Finding the biaxial strain in the (010) plane that gives SrGa2Se4 (Cccm) the volume per atom we want

At which biaxial strain in the (010) plane does SrGa2Se4 (Cccm) reach a volume per atom of 27.394 Å³, within 0.070 Å³? We answer that by running MACE-MPA-0 calculations in MACE 0.3.16. Keep in mind that the choices are -1.2, 0, +1.2 and +2.4 %. We can't do a run at any other setting.

First try: 0 %, which gives 27.859 Å³. We know that stretching a crystal usually gives it more volume. With the current value too high, the sensible next step is -1.2 %, and that gives 27.404 Å³. This is close enough to 27.394 Å³, within the tolerance, so the search is done after two runs.